Which of 10 crystals of three elements has a maximum zone-centre phonon frequency without LO shift of 984.6 cm⁻¹, within 20.0 cm⁻¹? The maximum zone-centre phonon frequency without LO shift is calculated with MACE-MPA-0 in MACE, one candidate at a time.

Earlier calculations give the following mean nearest-neighbour distance for each of the candidates.

```
candidate  structure  mean nearest-neighbour distance (Å)
TiTa2Si6        C222                                2.564
CaHfO2           R3m                                2.117
TaSi4C5         P3m1                                1.931
HfTaC2          P2/m                                2.259
CdSiN2           R3m                                1.865
CuSnO3          C2/m                                1.957
ScVAl2          Pmmm                                2.721
TiVSi2        P4/mmm                                2.465
Li2InCu        F-43m                                2.749
Ir3WO8          Immm                                2.000
```

Since earlier results for crystals of three elements show that those with a larger mean nearest-neighbour distance mostly have a lower maximum zone-centre phonon frequency without LO shift, the mean nearest-neighbour distance of each candidate offered a guide to where its maximum zone-centre phonon frequency without LO shift would lie. For the first candidate, ScVAl2, the calculated maximum zone-centre phonon frequency without LO shift is 296.8 cm⁻¹. The result is too low. Turning to a smaller mean nearest-neighbour distance, the next candidate is CdSiN2 (1.865 Å), which gives 979.0 cm⁻¹. The crystal therefore meets the condition, and no further candidates need to be checked.